# Reaching a target density for TiC (rock salt) by varying the pressure

At which pressure does the density of TiC (rock salt) reach 4.99 g/cm³, within 0.02 g/cm³? We answer this with r2SCAN calculations in the unnamed plane-wave code. The choice is restricted to the settings -2, -1, 0, 0.9, 1.8, 4.2, 9, 18, 30, 45 and 60 GPa, since runs are possible at these values only.

The first run, at 0 GPa, gives 4.90 g/cm³.

So far the value is too low. Since pressure raises the density, the next run moves to the side that this points to, with 9 GPa, and gives 5.06 g/cm³.

A linear estimate from the last two results puts the target near 5.06 GPa. We therefore run at 4.2 GPa, the closest available setting, and obtain 4.98 g/cm³.

Since this lies within the tolerance, no further runs are needed.